### Adjusting the in-plane stress of ZrMoN2 (P-6m2) by varying the biaxial strain in the (0001) plane

The question here is which biaxial strain in the (0001) plane gives ZrMoN2 (P-6m2) an in-plane stress of 4.22 GPa, to within 0.40 GPa. Calculations with PBEsol, run in VASP, are used to answer it. The possible settings for a run are limited to -1, -0.5, +0.5 and +1 %, so the answer has to be found among these values.

The first run, at -1 %, gives -4.54 GPa.
The value so far is too low. Since more stretching needs more tensile stress, the next run moves to +0.5 %, which gives 2.22 GPa.
A linear estimate from the last two points puts the target near +0.94 %, so the run is made at +1 %, the closest setting available, and gives 4.32 GPa.
This value satisfies the tolerance, so the protocol stops at this point.